## Target density of states near the Fermi level in films that contain cobalt

Using PBE in VASP 6.6.1, the density of states near the Fermi level is calculated for candidates from 12 films that contain cobalt in turn until one lies within 0.03 states/eV per atom of 0.93 states/eV per atom. The mean nearest-neighbour distance of each candidate is known from earlier calculations and is listed below.

```
candidate,crystal structure,film,mean nearest-neighbour distance (Å)
Fe2Co(100),Fmmm,7.1 Å,2.3909
Fe2CoNi3(100),C2,4.1 Å,2.3996
CoPt(110),P4/mmm,9.5 Å,2.6072
Co3Ag(100),I4/mmm,7.4 Å,2.4614
ZrCoP2(100),P4/nmm,3.6 Å,2.2920
Fe3Co2Pt(110),P4/mmm,7.8 Å,2.4522
CoNiAs2(11-20),P-3m1,9.0 Å,2.3319
TiCo2Pt(110),–,"8 Å, Pt at the surface",2.5188
CoPdSeO(11-20),R3m,4.8 Å,2.0121
CoGe(100),C2/m,11.6 Å,2.3711
Ti3Co2Mo(110),Fmm2,6.4 Å,2.4217
Co4Ru(10-10),–,"11 Å, Ru at the surface",2.4767
```

Earlier results for films that contain cobalt show that those with a larger mean nearest-neighbour distance mostly have a higher density of states near the Fermi level. This guides the choice of the next candidate.

Fe2CoNi3(100) is calculated first and gives 1.11 states/eV per atom. Above target. Next is ZrCoP2(100), chosen for its smaller mean nearest-neighbour distance (2.2920 Å), with the result 0.48 states/eV per atom. On a linear estimate, the target corresponds to a mean nearest-neighbour distance of about 2.3689 Å. Among the candidates not yet tried, CoGe(100) is closest with 2.3711 Å. Its result is 0.75 states/eV per atom. Since the value is below the target, a crystal with a larger mean nearest-neighbour distance is chosen next. This is Fe2Co(100) (2.3909 Å), which gives 0.97 states/eV per atom. Result of the search: no match. To meet the target of 0.93 states/eV per atom, the wanted crystal should have a mean nearest-neighbour distance between 2.3711 Å and 2.3909 Å, judging from the computed values and the rule used to choose candidates. No untried candidate lies in this range. The best result was 0.97 states/eV per atom, for Fe2Co(100).